I search for the thickness of a film with (100) faces that gives TiCu (P4/nmm) a density of states near the Fermi level of 1.022 states/eV per atom, within 0.020 states/eV per atom. The runs use RPBE in VASP. Keep in mind that the setup allows 4.7, 6.2, 7.8 and 9.4 Å and nothing else.

Starting at 6.2 Å, I get a value of 1.150 states/eV per atom. The value is too high. With only one run I cannot tell the direction, so I try 7.8 Å next and get 1.031 states/eV per atom. That is within the tolerance, and the search stops here.